Here the question is which of 13 crystals that contain magnesium gives a minimum direct gap of 4.2 eV. A deviation of 0.1 eV is allowed. The minimum direct gap is calculated candidate by candidate, using LDA in Quantum ESPRESSO. The geometries were not relaxed in this step. They had been relaxed with PBEsol before. The mean atomic mass is already available for all candidates. The table gives it.

```json
[
  {"candidate": "Mg4ZrSnO8 (P2/m)", "mean atomic mass (u)": 31.1},
  {"candidate": "MgSnO3 (R-3)", "mean atomic mass (u)": 38.2},
  {"candidate": "MgCdB4H16 (Cmm2)", "mean atomic mass (u)": 8.9},
  {"candidate": "MgZnTl2H6 (Fm-3m)", "mean atomic mass (u)": 50.4},
  {"candidate": "Mg3Zn5O8 (Pm)", "mean atomic mass (u)": 33.0},
  {"candidate": "MgZn3SeS3 (R3m)", "mean atomic mass (u)": 49.4},
  {"candidate": "MgZn2Cd3S6 (P3m1)", "mean atomic mass (u)": 57.1},
  {"candidate": "MgGeO3 (C2/c)", "mean atomic mass (u)": 29.0},
  {"candidate": "MgZn2O3 (Imm2)", "mean atomic mass (u)": 33.8},
  {"candidate": "Mg3AsP (Pmm2)", "mean atomic mass (u)": 35.8},
  {"candidate": "MgS (rock salt)", "mean atomic mass (u)": 28.2},
  {"candidate": "Mg2ZnO3 (I4/mmm)", "mean atomic mass (u)": 27.0},
  {"candidate": "MgZrAl2O6 (P4/mmm)", "mean atomic mass (u)": 26.5}
]
```

Earlier results for crystals that contain magnesium show a trend. Those with a higher mean atomic mass mostly have a smaller minimum direct gap. This guides the choice. Start with Mg3Zn5O8. The calculation gives 1.6 eV. That is too low. So the next crystal should have a lower mean atomic mass. The choice is MgCdB4H16, with a mean atomic mass of 8.9 u. It gives 4.2 eV. The search ends here. This crystal is the one sought.